Which of 14 point defects in crystals that contain tungsten has a change in volume per atom of −2.659 %, within 0.300 %? The change in volume per atom is calculated for one candidate at a time with PBE+D3(BJ) in GPAW.

Earlier calculations give the distance to the site's neighbours for every candidate, as the following table shows.

```
candidate,crystal structure,defect,mean distance to neighbours (Å)
TaWSe2S2,P-6m2,"Nb-doped, cell of 24 atoms",2.466
TaWSeS3,P3m1,"V-doped, cell of 24 atoms",2.447
NbWTeSe3,P3m1,"Sb-doped, cell of 24 atoms",2.742
TaWMo2Se8,P-6m2,16.7% Sb,2.737
ReWMo2S8,Pmm2,12.5% P,2.422
WSeS,P-3m1,25% P,2.431
W4Se7S,Pm,14.3% Bi,2.924
W2TeSe3,P3m1,16.7% Sb,2.843
WTeS,P-6m2,"Sb-doped, cell of 24 atoms",2.771
W3MoSe3S5,Cm,"As-doped, cell of 24 atoms",2.542
TaWS4,P-6m2,"Sb-doped, cell of 24 atoms",2.569
TaW3Te2S6,P3m1,"I-doped, cell of 36 atoms",3.112
NbWSe2S2,P3m1,"V-doped, cell of 24 atoms",2.440
W2Mo2SeS7,P3m1,"Te-doped, cell of 48 atoms",2.696
```

The choice of candidates is guided by a trend seen in earlier results for point defects in crystals that contain tungsten: where the distance to the site's neighbours is larger, the change in volume per atom is mostly larger as well.

1. The first candidate is Sb-doped TaWS4, with a change in volume per atom of 4.049 %.
2. Since the value is too high, the next crystal should have a smaller distance to the site's neighbours. The choice is ReWMo2S8 with 12.5% P, at 2.422 Å, and it yields −3.361 %.
3. The straight line through the two latest results reaches the target at a distance to the site's neighbours near 2.436 Å, so V-doped NbWSe2S2, at 2.440 Å the nearest remaining choice, is calculated next. It gives −0.196 %.
4. Because the last result exceeds the target, WSeS with 25% P is taken next for its smaller distance to the site's neighbours of 2.431 Å. Its result is −2.568 %.

That is within the tolerance, so this is the crystal the search was meant to find.